## ZrHfNb2O8 (Pmm2): finding the biaxial strain in the (001) plane that gives a chosen density

Goal: find the biaxial strain in the (001) plane at which ZrHfNb2O8 (Pmm2) has a density of 7.41 g/cm³ (±0.01 g/cm³). All runs used PET-MAD-S 1.6 in UPET. Runs are only available at -1, -0.5, 0, +0.5 and +1 %.

The first run, at 0 %, gives 7.47 g/cm³. Stretching a crystal usually lowers its density. With the current value too high, that points to +0.5 %, and the run there gives 7.41 g/cm³. Close enough to 7.41 g/cm³, so that ends the search after two runs.